The task is to find, among 11 crystals of space group Imma that contain oxygen, one with a mean nearest-neighbour distance of 2.254 Å, to within 0.010 Å. Each candidate is calculated separately with LDA in SIESTA. The mean atomic mass of each candidate is already known and is listed in the table below.

```
candidate  mean atomic mass (u)
ZnCdGeO4                  44.92
SnSO                      55.59
PdPbO2                    86.40
ZnCdSiO4                  38.55
Mg2ZrO4                   29.12
MgSnO2                    43.75
BaPbO3                    78.51
Mg2HfO4                   41.59
InCuSnO4                  51.58
MgAlGaO4                  26.43
Mg2SnO4                   33.05
```

Earlier data on crystals of space group Imma that contain oxygen show a tendency that helps here. Those with a higher mean atomic mass mostly also have a larger mean nearest-neighbour distance, and the next candidate is chosen accordingly.

For BaPbO3, the first candidate, the calculated mean nearest-neighbour distance is 2.269 Å. The value is too high. A lower mean atomic mass should help, so InCuSnO4 (51.58 u) is next. Its result is 2.063 Å. That is too low, so the next candidate has a higher mean atomic mass: SnSO, with 55.59 u. It gives 2.259 Å. With this result the search is complete, and this is the crystal that was looked for.